The target is a density of 1.77 g/cm³ (within 0.01 g/cm³) for Mg (hcp). Calculations with PBE in SIESTA locate the required biaxial strain in the (10-10) plane. Runs are available at 0, +1.5, +3 and +4.5 % and at no intermediate values.

Initially, at +3 %, the value is 1.72 g/cm³. Because stretching a crystal usually lowers its density, a result that is too low points to 0 % as the next setting. This run gives 1.77 g/cm³. This value is within the tolerance, and the search stops here after two runs.